This search looks among 11 single layers for one whose in-plane Young's modulus equals 123 N/m, within 6 N/m. Candidates are calculated one after the other with PBEsol in Quantum ESPRESSO. Earlier calculations provide the mean nearest-neighbour distance for every candidate, as shown in the following table.

| candidate | mean nearest-neighbour distance (Å) |
|---|---|
| SnO2 | 2.101 |
| ZrTe2 | 2.881 |
| LiClO4 | 1.552 |
| ZnBr2 | 2.599 |
| AlB2N3 | 1.516 |
| GaBCO | 1.754 |
| HfTe2 | 2.863 |
| LaClO | 2.607 |
| Al3BN4 | 1.619 |
| PtTe2 | 2.684 |
| PbBr2 | 3.027 |

The choice of candidates is guided by earlier results for single layers: there, a larger mean nearest-neighbour distance mostly comes with a lower in-plane Young's modulus.

1. The first calculation is for ZrTe2. Its in-plane Young's modulus comes out as 40 N/m.
2. Because the value is too low, the search turns to SnO2, which has a smaller mean nearest-neighbour distance (2.101 Å). The calculation gives 123 N/m.

This value matches 123 N/m within the tolerance, so this crystal is the one that was looked for.